Calculations with r2SCAN in VASP 6.6.1 are used to find the pressure at which HgPbTe2 (R-3m) has a lattice parameter c of 21.7065 Å, within 0.0300 Å. The workflow accepts 0, 1, 2 and 4 GPa as settings and no others.

The initial run is made at 2 GPa and gives 21.3876 Å. The current value is too low. Since pressure usually shortens the lattice parameters, the next run uses 0 GPa, which gives 21.6895 Å. The result matches the target 21.7065 Å within the tolerance, so no further runs are needed.